Target: mean nearest-neighbour distance of Zn4SeS3 (P3m1) equal to 2.3609 Å, tolerance 0.0010 Å. Variable: strain along [0001] under uniaxial stress. Method: PET-MAD-S 1.6. Program: UPET. Runs are available only at the following settings: -1, 0, +1 and +2 %.

The initial calculation at 0 % yields 2.3471 Å.
Because stretching a crystal usually moves its atoms apart, and the value obtained so far is too low, the search moves to +2 %. This run gives 2.3615 Å.
The tolerance is met. No further runs are made.
Interpolating between the calculated points, 2.3609 Å corresponds to a setting of about +1.92 %.